## How to tune the in-plane stress of NiPdGe (P3m1) through the biaxial strain in the (0001) plane

Our goal is an in-plane stress of 1.1 GPa for NiPdGe (P3m1), within 0.2 GPa, and the setting we can change is the biaxial strain in the (0001) plane. We find it by running PBE calculations in VASP 6.6.1. We cannot choose any setting we like here. The only ones we can run are -1.6, -0.8, +0.8 and +1.6 %.

To start, we run the calculation at +1.6 %. It gives 1.9 GPa. The value so far is too high. We know that more stretching needs more tensile stress, so the next setting should lie on the side this points to. We try −0.8 %, which gives −0.8 GPa. If we draw a straight line through the last two results, it meets the target at roughly +0.89 %. We take the closest available setting, +0.8 %, and get 1.1 GPa. Because this is within the tolerance, the search is finished after three runs.